Transverse strain of Si3Ge3N8 (R3) as a function of strain along [0001] under uniaxial stress

The aim is to find the strain along [0001] under uniaxial stress at which the transverse strain of Si3Ge3N8 (R3) reaches -0.25 %, within 0.06 %. This is determined with HSE06 calculations in VASP 6.6.1. Runs are available at -3, -1.5, +1.5 and +3 % and at no intermediate or further settings.

At +3 %, the first calculation gives -0.57 %.
Because a crystal that is stretched in one direction usually shrinks across it, a value that is too low indicates which side to search. The next setting was +1.5 %, and the result was -0.28 %.
This meets the target within the tolerance. The search stops here, with two runs made in total.